### Setting the band gap of ZrSn3Se8 (P-3m1): a search over share of Se replaced by S

Calculations with HSE06 in VASP determine the share of Se replaced by S at which ZrSn3Se8 (P-3m1) has a band gap of 1.184 eV, to within 0.020 eV. The crystal structures were relaxed beforehand with r2SCAN+D3(BJ). The available settings are limited to 0, 12.5, 62.5, 75 and 100 %.

First run, at 0 %: 0.787 eV. The first run used the setting at one end of the range, and its value came out too low. That leaves only the settings on one side, so 12.5 % is tried next. It gives 0.887 eV. A straight line through the last two runs reaches the target at about 50 %. The nearest available setting, 62.5 %, gives 1.180 eV. This meets the target of 1.184 eV within tolerance, so no further runs are needed.